**Searching among crystals that contain oxygen for a given band gap**

The aim is to identify, among 11 crystals that contain oxygen, one with a band gap of 2.52 eV within 0.10 eV, and to this end the candidates are calculated one at a time with OFR2 in VASP. Before these calculations were carried out, the crystal structures had been relaxed with a different method, HSE06. For all candidates the mean atomic mass is known in advance, as the following table shows.

```
candidate      structure  mean atomic mass (u)
Bi2SO2              Pnnm                  96.4
Ta2ZnO6         P4_2/mnm                  58.1
NbAlO4              C2/m                  30.6
Sc3Al3WO12            R3                  31.1
SrSnO3              Pnma                  50.9
Ca2Ge3O8            C2/m                  32.8
Ba2CaTi4PbO12       Fmm2                  45.3
SrO2              I4/mmm                  39.9
TiO2                Pbcn                  26.6
Sc3Ga3WO12            R3                  37.9
KTlO                C2/m                  86.5
```

Among crystals that contain oxygen, a higher mean atomic mass has mostly gone together with a smaller band gap in earlier results, which provides a guide for the search.

Starting with TiO2, the calculation gives a band gap of 2.78 eV. The result is too high, so a candidate with a higher mean atomic mass is needed, and Ca2Ge3O8, at 32.8 u, gives 3.30 eV. Contrary to what the rule of thumb suggests, the value for Ca2Ge3O8 lies further from the target, and the mean atomic mass clearly does not account for everything. The search proceeds nonetheless. With the value too high, the next choice is SrSnO3, which has a higher mean atomic mass of 50.9 u and gives 2.15 eV. From a straight line through the last two results, the target should correspond to a mean atomic mass of roughly 45.1 u, and the nearest remaining candidate, Ba2CaTi4PbO12 with 45.3 u, gives 2.51 eV. This is accordingly the crystal that the search set out to find.